### Which shear strain between [1-100] and [0001] brings TaNbCN (R3m) to the wanted mean nearest-neighbour distance?

The task is to find the shear strain between [1-100] and [0001] that brings the mean nearest-neighbour distance of TaNbCN (R3m) to 2.1593 Å, within 0.0020 Å. Calculations with PBE in the unnamed code answer it. We restrict the search to 0, +2.25, +4.5 and +6.75 %, since the setup allows runs at these settings only.

We start at 0 % and get 2.1950 Å.
At the outermost setting the first run gives a value that is too high. The remaining candidates all lie on one side, and the next run, with +4.5 %, gives 2.1710 Å.
The last two runs define a straight line that meets the target at roughly +6.7 %. We take +6.75 %, the nearest available setting, and obtain 2.1585 Å.
This lies within the tolerance, and the search closes after three runs.